The aim is to find which of 13 crystals of space group Fm-3m has a transverse speed of sound of 1.86 km/s within 0.10 km/s. Calculations with PBEsol in GPAW 26.7.0 treat the candidates one after the other.

Earlier calculations provide the volume per atom of each candidate, listed in the following table.

\begin{tabular}{lr}
\hline
candidate & volume per atom (Å³) \\
\hline
Y6GaInC2 & 22.575 \\
Cs2LiGaCl6 & 25.212 \\
Cs2InAgBr6 & 32.541 \\
Ca2NbAlO6 & 11.236 \\
Sr2SnPbO6 & 14.163 \\
K2CuPCl6 & 22.766 \\
Ba2SrSO6 & 13.543 \\
Ba3Sr & 56.507 \\
K2TaSbO6 & 12.543 \\
Zn6Mo & 15.541 \\
In2SnF6 & 17.546 \\
Cs2WCl6 & 28.642 \\
NbAlPb2O6 & 11.968 \\
\hline
\end{tabular}

The choice of candidates follows a trend seen in earlier results for crystals of space group Fm-3m. In these, a larger volume per atom usually comes with a lower transverse speed of sound. We start with NbAlPb2O6 and obtain a transverse speed of sound of 3.31 km/s. To bring the value down, we move to Cs2LiGaCl6, which has a larger volume per atom (25.212 Å³). Its result is 1.93 km/s. The value matches the target of 1.86 km/s within the tolerance, so this crystal ends the search after two runs.